**Search for the biaxial strain in the (001) plane that gives GaInN2 (P-4m2) a target mean nearest-neighbour distance**

At which biaxial strain in the (001) plane does the mean nearest-neighbour distance of GaInN2 (P-4m2) come to 2.034 Å, within 0.001 Å? Calculations with PBE, run in Quantum ESPRESSO, are used to answer this. No settings other than -3, -2, -1 and 0 % are available for runs.

At 0 %, the first result is 2.041 Å. The value so far is too high. Since stretching a crystal usually moves its atoms apart, −1 % was run next. It gave 2.034 Å. The target is reached within the tolerance, and the search is stopped.